Using VASP 6.6.1 at the G0W0@PBE level, we searched for the pressure giving Al2AsP (R3m) a minimum direct gap of 2.969 eV, within 0.004 eV. Before the calculations, the structures were relaxed using PBE. The settings open to us are limited to 0, 2, 4 and 8 GPa.

We started at 0 GPa, which gives 2.987 eV. Starting from an extreme setting gave a value above the target. That leaves only the settings on one side, and 2 GPa comes next, at 2.968 eV. This is close enough to 2.969 eV, and the search ends after two runs. For exactly 2.969 eV, interpolation between the runs suggests about 1.89 GPa.